The longitudinal speed of sound of 12 crystals that contain magnesium is to be calculated with rigid-ion Morse in LAMMPS, one candidate at a time, until one meets 5.623 km/s within 0.100 km/s.

Each candidate's mean atomic mass, already known, appears in the table below.

| candidate | mean atomic mass (u) |
|---|---|
| Sr3MgO4 (Pm-3m) | 43.9 |
| MgNi3O4 (Pm-3m) | 33.0 |
| MgZn4O5 (R-3m) | 36.6 |
| MgNiO2 (P-3m1) | 28.7 |
| MgZnGeO4 (Cm) | 32.3 |
| MgSiO3 (R-3) | 20.1 |
| MgZn5O6 (P3m1) | 37.3 |
| MgGeO3 (Pnma) | 29.0 |
| Mg3ZnSi2O8 (P-3m1) | 23.0 |
| Mg2ZrTi3O10 (Cm) | 27.7 |
| Mg2TiSiO6 (R-3) | 22.1 |
| Mg3ZnGe2O8 (P-3m1) | 29.4 |

Among crystals that contain magnesium, a higher mean atomic mass has mostly gone with a lower longitudinal speed of sound in earlier results, which helped direct the search. The first candidate is MgZn5O6, whose longitudinal speed of sound comes out as 6.070 km/s. Since the result lies above the target, we turn to a crystal with a higher mean atomic mass, namely Sr3MgO4 (43.9 u), which yields 5.594 km/s. Since this result lies within the tolerance, the crystal is the one sought, and no further candidates were needed.